Selection of films that contain gallium by surface energy

PET-MAD-S 1.6+D3(BJ) calculations in UPET are used to find, among 15 films that contain gallium, one with a surface energy of 0.543 J/m². A result within 0.020 J/m² counts as a match. Candidates are calculated one by one. For each candidate, the mean nearest-neighbour distance is known from earlier calculations. The values follow.

| candidate | crystal structure | film | mean nearest-neighbour distance (Å) |
|---|---|---|---|
| AlGaInAs3(11-20) | P3m1 | 4.2 Å | 2.434 |
| GaIn5P6(10-10) | P31m | 12.5 Å | 2.459 |
| Al4GaAsP4(11-20) | R3m | 5.8 Å | 2.337 |
| Ga5SbAs4(11-20) | R3m | 4.1 Å | 2.429 |
| AlGa2SbP2(11-20) | P3m1 | 4.1 Å | 2.353 |
| AlGa4As5(11-20) | R3m | 4.0 Å | 2.402 |
| Sc5GaN6(100) | C2/m | 13.5 Å | 2.177 |
| GaB2AsN2(010) | Cm | 4.5 Å | 1.656 |
| AlGa2InSb4(11-20) | P3m1 | 4.4 Å | 2.632 |
| GaSb(110) | zinc blende | 4.4 Å | 2.615 |
| Ga2AsP(110) | Pmc2_1 | 6.9 Å | 2.325 |
| GaAlAs2(11-20) | P3m1 | 10.0 Å | 2.426 |
| GaInSbAs(11-20) | R3m | 6.5 Å | 2.527 |
| Al2GaP3(100) | I-4m2 | 5.8 Å | 2.325 |
| Al3GaAsP3(11-20) | R3m | 3.9 Å | 2.304 |

Within films that contain gallium, the surface energy is mostly lower where the mean nearest-neighbour distance is larger. Earlier results show this trend. It guides which candidate comes next.

First candidate: Ga5SbAs4(11-20), with a surface energy of 0.643 J/m². Above the target. The search turns to GaIn5P6(10-10), whose mean nearest-neighbour distance is 2.459 Å, a larger value. Its result is 0.805 J/m². The result for GaIn5P6(10-10) moved away from the target, against the rule of thumb. The mean nearest-neighbour distance is not all that counts. To bring the result down, AlGa2InSb4(11-20) was taken next, as its mean nearest-neighbour distance of 2.632 Å is larger. It gave 0.548 J/m². That is close enough to 0.543 J/m². This crystal is the one looked for.